We look for a crystal among 9 crystals of three elements whose minimum direct gap is 1.43 eV, to within 0.06 eV. Each candidate is calculated in turn with LAK, using VASP. Before these calculations, all structures were relaxed with rev-vdW-DF2.

Each candidate's mean atomic mass, which is known beforehand, is given below.

| candidate | structure | mean atomic mass (u) |
|---|---|---|
| Pb2Sb2O5 | P-3m1 | 82.0 |
| PtSO | P3m1 | 81.0 |
| PtSeO | P3m1 | 96.7 |
| MoSnS4 | P-6m2 | 57.1 |
| SiPbP2 | P3m1 | 74.3 |
| Sc2Ge2Te5 | P-3m1 | 97.0 |
| AlBN2 | P3m1 | 16.5 |
| ZnSn3O4 | P4mm | 60.7 |
| Ge4TeSe3 | Cmc2_1 | 81.9 |

The choice of candidates is guided by earlier results for crystals of three elements, in which a higher mean atomic mass mostly came with a smaller minimum direct gap.

1. We start with Ge4TeSe3, which gives 1.03 eV.
2. To bring the value up, we go to a lower mean atomic mass. The candidate SiPbP2, at 74.3 u, gives 1.42 eV.

This crystal therefore meets the requirement, which completes the search.